For GaAlN2 (P3m1), which biaxial strain in the (0001) plane gives a band gap of 2.942 eV within 0.010 eV? Calculations with PBE in FLEUR MaX-R8.1 decide. The geometries used here come from a relaxation with PBEsol. The admissible settings are -2, -1, 0, +1 and +2 %, and no others.

First run, at 0 %: 2.879 eV. Below the target, with no direction known from a single run. Run 2, at +2 %: 2.643 eV. Estimate (straight line, last two runs): −0.5 %. Available setting closest to it: −1 %, with 2.922 eV. The step helped but fell short. Going further, to −2 %, gives 2.947 eV. That meets the target of 2.942 eV within the tolerance, so no further run is needed.

All runs described above are listed below in the order in which they were made.

| strain (%) | band gap (eV) |
|---|---|
| 0 | 2.879 |
| 2 | 2.643 |
| −1 | 2.922 |
| −2 | 2.947 |